Locating the biaxial strain in the (0001) plane at which Li3Sb (P6_3/mmc) reaches a target mean nearest-neighbour distance

Li3Sb (P6_3/mmc): the biaxial strain in the (0001) plane is sought at which the mean nearest-neighbour distance equals 2.719 Å within 0.003 Å. Runs use PET-MAD-S 1.6 in UPET. Runs are available only at 0, +1.2, +2.4 and +3.6 %.

The first run, at 0 %, gives 2.700 Å. Current result: too low. Because stretching a crystal usually moves its atoms apart, the search moves to +2.4 %. Result: 2.741 Å. A straight line through the last two runs reaches the target at about +1.1 %. The nearest available setting, +1.2 %, gives 2.720 Å. The target is 2.719 Å, and this result is within tolerance. The search ends after three runs.